At which biaxial strain in its plane does the ionisation energy of TlI (single layer) come to 5.44 eV, within 0.03 eV? I used LAK calculations in VASP to find out. All calculations start from structures that I relaxed earlier with r2SCAN+rVV10. I can only run the calculation at the following settings: 0, +1.5, +3 and +6 %.

The first run, at 0 %, gives 5.39 eV. My first run used a setting at one end of the range, and its value came out too low. That leaves only the settings on one side, so I ran +3 % next. It gives 5.64 eV. The target lies between the results at 0 % and +3 %, so I ran +1.5 %, which lies between them. It gives 5.52 eV. No available setting meets the target. The results for the neighbouring settings 0 % and +1.5 % enclose 5.44 eV, yet both fall outside the tolerance. I list 0 % as the closest, with 5.39 eV, and linear interpolation between the two gives about +0.6 %.